### Matching a target formation energy within crystals of four elements

Among 15 crystals of four elements, I look for one whose formation energy is −0.545 eV/atom within 0.100 eV/atom. Each candidate gets its own r2SCAN calculation in VASP 6.6.1.

I list below the known mean nearest-neighbour distance of the candidates, as obtained in earlier calculations.

| candidate | structure | mean nearest-neighbour distance (Å) |
|---|---|---|
| TaWSiC | R3m | 2.2719 |
| ZrTiMoN3 | Pm | 2.1067 |
| Nb4TlO5F | P4/mmm | 2.1780 |
| La2MnAlSe6 | Fm-3m | 2.6597 |
| VWCN | P2/m | 2.1090 |
| Sc2AlIn2N5 | R-3m | 2.2267 |
| Ga3In4Sb4As3 | Cm | 2.6040 |
| LaLuSc2O6 | P-3m1 | 2.1144 |
| Pt2Te2SeS | Pm | 2.5526 |
| Al2GaInSb4 | Cm | 2.6815 |
| NaLiNb2O6 | R3 | 1.9493 |
| Co2Ni2SiGe3 | Pm | 2.2992 |
| Zn2Hg2SeS3 | P3m1 | 2.4410 |
| Li6AsPO8 | P23 | 1.7723 |
| Ba2YNbO6 | Fm-3m | 2.2188 |

In earlier results for crystals of four elements, the formation energy was mostly higher when the mean nearest-neighbour distance was larger. This guides the search.

For Al2GaInSb4, the first candidate, the formation energy comes out as −0.237 eV/atom. Too high, so I move to a smaller mean nearest-neighbour distance and pick Ga3In4Sb4As3 (2.6040 Å). The result is −0.287 eV/atom. Drawing a straight line through the last two points, I expect the target near a mean nearest-neighbour distance of 2.2041 Å. I take Ba2YNbO6, at 2.2188 Å the nearest one left, and get −3.453 eV/atom. From the last two results, a linear estimate puts the target at a mean nearest-neighbour distance of about 2.5726 Å. Among the remaining crystals, Pt2Te2SeS is closest with 2.5526 Å. It gives −0.406 eV/atom. The straight line through the last two results crosses the target at a mean nearest-neighbour distance near 2.5374 Å. The nearest candidate still open is Zn2Hg2SeS3, with 2.4410 Å, and its result is −0.525 eV/atom. This is the crystal I was looking for, so the search ends here.